Determination of the strain along [0001] under uniaxial stress that sets the uniaxial stress of BeO (wurtzite)

Target: a uniaxial stress of -3.11 GPa for BeO (wurtzite), within 0.70 GPa. Variable: strain along [0001] under uniaxial stress. Method: PBEsol in VASP 6.6.1. The settings at which a run can be performed are -1.6, -0.8, +0.8 and +1.6 %, and no intermediate values are available.

At -1.6 %, the first calculation yields -7.22 GPa. With the result too low, the search turns to the side indicated by physics: more stretching needs more tensile stress. Accordingly, +0.8 % is run next and returns 3.54 GPa. Fitting a straight line to the last two results puts the target near -0.68 %. The run is made at -0.8 %, the nearest available setting, and gives -3.59 GPa. With this result inside the tolerance of the target, the search is complete.